To find the pressure at which the band gap of Ga4SeS3 (P3m1) is 1.104 eV, within 0.010 eV, I ran a series of calculations with PBE+D3(BJ) in GPAW 26.7.0. The settings open to us are 0, 1, 2 and 4 GPa, and no other values can be run.

I started at 0 GPa and got 1.335 eV. Because the run at the end of the range already gave too high a value, the remaining candidates all lay on one side of it. Of those, 1 GPa was next, and it gave 1.299 eV. Going on in the same direction, to 2 GPa, seemed the natural next step, since the last one had not gone far enough. The result there was 1.216 eV. On a straight line through the previous two points the target falls at about 3.3 GPa. Taking the nearest setting, 4 GPa, gave 1.100 eV. Since this lies within the tolerance, the search was complete after four runs.